# Finding the thickness of a film with (11-20) faces that gives Cd2SeS (P3m1) a target electron affinity

For Cd2SeS (P3m1), the thickness of a film with (11-20) faces is varied until the electron affinity reaches 3.78 eV within 0.03 eV. All runs use PBEsol in Quantum ESPRESSO. The workflow accepts 4.2, 6.3, 8.4 and 10.5 Å as settings and no others.

Starting at 6.3 Å, the run returns 4.08 eV. With one result too high and no direction known, the next run goes to 4.2 Å. It gives 3.77 eV. That lies within the tolerance, which ends the search.